Which biaxial strain in its plane gives In2SeS (single layer) the wanted band gap

Target: a band gap of 1.256 eV ± 0.040 eV for In2SeS (single layer), by adjusting the biaxial strain in its plane. Calculations: PBEsol, GPAW. Only the settings -1.5, 0, +1.5 and +3 % are available for runs.

The first run, at 0 %, gives 1.739 eV. That is too high, and one run does not show which way to go, so a second run is made at -1.5 %. It gives 1.996 eV. A straight line through the two latest runs hits the target near +2.8 %, so the next run is at +3 %. It gives 1.237 eV. This matches the target of 1.256 eV within tolerance. The search stops after three runs.